**Which of the crystals of space group P3_121 has the wanted minimum direct gap?**

Which of 8 crystals of space group P3_121 has a minimum direct gap of 1.92 eV, within 0.20 eV? We calculate the minimum direct gap for one candidate at a time with GLLB-SC in GPAW 26.7.0. All calculations start from structures that had already been relaxed with PBE.

The candidates and their known mean atomic mass are as follows.

| candidate | mean atomic mass (u) |
|---|---|
| Se | 78.97 |
| SiO2 | 20.03 |
| TiO2 | 26.62 |
| BaZnO2 | 58.68 |
| Te | 127.60 |
| GeO2 | 34.88 |
| S | 32.06 |
| SnO2 | 50.24 |

For crystals of space group P3_121, a higher mean atomic mass has mostly gone along with a smaller minimum direct gap in earlier results. That trend guides which candidate to try.

Starting with Te, the calculation gives 0.39 eV. The last result is too low, which points to a crystal with a lower mean atomic mass. For Se, with 78.97 u, we get 1.97 eV. This crystal fits the target of 1.92 eV, which ends the search.